## The bulk modulus of crystals that contain lead and the search for a target value

This search looked for a crystal among 11 crystals that contain lead with a bulk modulus of 35.97 GPa, within 5.00 GPa. The bulk modulus was computed one candidate at a time, with PBEsol in the unnamed plane-wave code.

From earlier calculations, the mean nearest-neighbour distance of every candidate was already known. These values are listed below.

| candidate | mean nearest-neighbour distance (Å) |
|---|---|
| GePb4Te5 (R-3m) | 3.148 |
| Ca3PbF8 (Pm-3m) | 2.385 |
| Cs2Pb2I3Br3 (Cmmm) | 3.162 |
| HfTiPb2O6 (P4/mmm) | 2.136 |
| SrPb3O4 (Pm-3m) | 2.582 |
| Ge3Pb2C (P3m1) | 2.315 |
| ScVPb2O6 (Amm2) | 1.949 |
| SnPb3 (C2/m) | 3.368 |
| ScTaPb2O6 (P2_1/c) | 2.116 |
| Zn2GePbP4 (I-4) | 2.378 |
| BaZr2PbO6 (Fm-3m) | 2.253 |

Earlier results for crystals that contain lead showed that those with a larger mean nearest-neighbour distance mostly had a lower bulk modulus, and this was used to guide the choice of candidates.

The first calculation was for SrPb3O4, and the result was 98.95 GPa. Since the result was above the target, I moved to a larger mean nearest-neighbour distance and took Cs2Pb2I3Br3 (3.162 Å). This gave 17.88 GPa. The last two results, joined by a straight line, pointed to a mean nearest-neighbour distance of about 3.033 Å. The next candidate was therefore GePb4Te5, with 3.148 Å, and it gave 46.69 GPa. The search was stopped because no untried candidate had a mean nearest-neighbour distance between 3.148 Å and 3.162 Å, which was the range where the results and the search rule placed the wanted crystal. The nearest value found was 46.69 GPa, for GePb4Te5.